### Selection from crystals that contain aluminium by minimum direct gap

Which of 12 crystals that contain aluminium has a minimum direct gap of 4.1 eV, within 0.1 eV, is examined here with PBEsol+D3(BJ) in GPAW 26.7.0, the minimum direct gap being calculated for one candidate at a time.

As a starting point, the volume per atom of each candidate, as determined in earlier calculations, is shown below.

| candidate | structure | volume per atom (Å³) |
|---|---|---|
| Al2SeS | P-6m2 | 21.91 |
| Al2GaAsP2 | I-4m2 | 20.82 |
| Al2Ga2AsP3 | Amm2 | 20.63 |
| ZnAlAsSe | R3m | 22.00 |
| Al2S3 | R3 | 20.13 |
| LiAlO2 | P6_3/mmc | 9.77 |
| KAlSi | half-Heusler | 23.49 |
| Mg2AlAuTe4 | I-42m | 30.21 |
| Al4Ga2As5P | P3m1 | 21.96 |
| LiAlO2 | Cmmm | 10.39 |
| AlGa2InP4 | P-42m | 21.15 |
| AlAs | wurtzite | 22.35 |

Among crystals that contain aluminium, a larger volume per atom has been found in earlier results to go mostly with a smaller minimum direct gap, and the selection was guided accordingly.

For Al2SeS, the first crystal calculated, the minimum direct gap comes out as 2.2 eV.

The result lies below the target. Accordingly, LiAlO2 (Cmmm), whose volume per atom of 10.39 Å³ is smaller, is calculated next and gives 4.1 eV.

This crystal meets the target within the tolerance and is thus the one being looked for.